Finding the pressure that gives TiN (rock salt) the wanted mean nearest-neighbour distance

For TiN (rock salt), we search for the pressure that gives a mean nearest-neighbour distance of 2.0947 Å, within 0.0020 Å. Each run uses GFN1-xTB in tblite 0.8.0. The workflow accepts only 0, 3, 6 and 12 GPa as settings, so the answer has to come from this list.

The first run, at 3 GPa, gives 2.0846 Å.
So far the result is too low. We know that pressure usually brings the atoms closer together, so the next run uses 0 GPa and gives 2.0935 Å.
The result falls within the tolerance, and we stop after two runs.